**Search among films with (100) faces that contain phosphorus for a target ionisation energy**

From 16 films with (100) faces that contain phosphorus, a crystal with an ionisation energy of 5.4 eV, within 0.1 eV, is to be found. Candidates are calculated singly with PBE in Quantum ESPRESSO 7.5.

Earlier calculations give the following values of mean nearest-neighbour distance for the candidates.

```
candidate         crystal structure                    film  mean nearest-neighbour distance (Å)
SrZnPF(100)                  P4/nmm                   8.1 Å                               2.3967
VPO4(100)                       I-4                   7.9 Å                               1.6066
AlIn4P5(100)                    I-4                   9.3 Å                               2.4967
Al3Ga2As3P2(100)               Imm2                   4.0 Å                               2.3519
Ga5As2P3(100)                 I-4m2                   7.9 Å                               2.3844
Al2PN(100)                    P-4m2                  12.4 Å                               2.0553
Sr2MgZnP2F2(100)                  –  8 Å, Mg at the surface                               2.4109
AlGa2As2P(100)                 Imm2                   8.0 Å                               2.3972
In5As2P3(100)                 I-4m2                   6.4 Å                               2.5976
Ga2InAsP2(100)                 Imm2                   8.1 Å                               2.4157
Sr2ZnCdP2F2(100)                  –  8 Å, Cd at the surface                               2.4301
Ga2In3P5(100)                 I-4m2                   8.2 Å                               2.4584
AlPO4(100)                      I-4                   7.6 Å                               1.5897
AlGa4P5(100)                  I-4m2                   7.8 Å                               2.3547
Al5As2P3(100)                  Imm2                   5.9 Å                               2.3803
Al2Ga3P5(100)                 I-4m2                   3.9 Å                               2.3070
```

Earlier results for films with (100) faces that contain phosphorus show that those with a larger mean nearest-neighbour distance mostly have a lower ionisation energy. This is used to guide the choice of candidates.

An ionisation energy of 8.4 eV is obtained for AlPO4(100), the first candidate. Since the value is too high, Al2Ga3P5(100) is calculated next for its larger mean nearest-neighbour distance of 2.3070 Å. The result is 5.8 eV. From a straight line through the two latest results, a mean nearest-neighbour distance of about 2.4174 Å is expected. Of the remaining crystals, Ga2InAsP2(100) (2.4157 Å) is nearest, giving 5.1 eV. A straight line through the last two results puts the target at a mean nearest-neighbour distance of about 2.3691 Å. Al5As2P3(100) comes nearest among those left (2.3803 Å) and gives 5.4 eV. With four runs made in total, this crystal is identified as the one sought.